The search covered 9 crystals of space group P4mm, and the aim was a Fermi velocity of 4.441 ×10⁵ m/s, within 0.080 ×10⁵ m/s. The Fermi velocity was obtained for each candidate in turn with PBEsol in Quantum ESPRESSO. The calculations started from structures that had already been relaxed with PBE.

For every candidate, the mean atomic mass had been known beforehand. The values are given below.

| candidate | mean atomic mass (u) |
|---|---|
| TiFe2Pd | 66.5 |
| NiPtRu2 | 114.0 |
| TiAlCoNi | 48.1 |
| TiPdPt2 | 136.1 |
| NbAlCoNi | 59.4 |
| TiCo2Pd | 68.0 |
| TaAlCoNi | 81.4 |
| CoNi2Cu | 60.0 |
| IrRuSiGe | 98.5 |

For crystals of space group P4mm, earlier work had found that the Fermi velocity tended to be higher when the mean atomic mass was higher. This served as a guide in choosing candidates. The first crystal calculated was NbAlCoNi. Its Fermi velocity came out at 3.243 ×10⁵ m/s. The value lay below the target. The next candidate therefore had a higher mean atomic mass: IrRuSiGe, with 98.5 u, which gave 4.751 ×10⁵ m/s. A straight line through the two most recent results met the target at a mean atomic mass of about 90.5 u. Since TaAlCoNi came nearest with 81.4 u, it was taken next and gave 3.562 ×10⁵ m/s. At this stage the search was ended, having found no crystal that met the requirement. The guiding rule, applied to the results so far, called for a mean atomic mass between 81.4 u and 98.5 u. The untried candidates were examined and none lay within those bounds. IrRuSiGe had given the nearest result, with 4.751 ×10⁵ m/s.